**A search for a target volume per atom of YCu5 (P6/mmm) by adjusting the biaxial strain in the (0001) plane**

At which biaxial strain in the (0001) plane does the volume per atom of YCu5 (P6/mmm) come to 14.322 Å³, within 0.010 Å³? This is answered with calculations using PBEsol in GPAW. At settings other than -1.5, -1, -0.5 and 0 %, no runs could be done.

The search begins at 0 %, and the result there is 14.400 Å³. Up to this point the value was too high. It is known that stretching a crystal usually gives it more volume, so the search moved to -0.5 % and obtained 14.317 Å³. This meets the target within the tolerance, which ended the search. By interpolation between the runs, exactly 14.322 Å³ corresponds to about -0.470 %.